This entry determines the share of Zn replaced by Mg at which Zn3Hg2Te3S2 (Cm) attains a density of 5.96 g/cm³, within a tolerance of 0.07 g/cm³. The calculations use PBEsol and were run in VASP 6.6.1. Only the settings 0, 33.3, 50, 83.3 and 100 % are accessible to calculation.

A first calculation at 83.3 % yields 5.35 g/cm³. The result lies below the target. To establish which way to move, a second run is made at 100 %, yielding 5.14 g/cm³. A straight line through the last two runs reaches the target at about 35 %. The nearest available setting is 33.3 %, which gives 5.99 g/cm³. This result agrees with the target of 5.96 g/cm³ within the tolerance, and the search ends after three runs.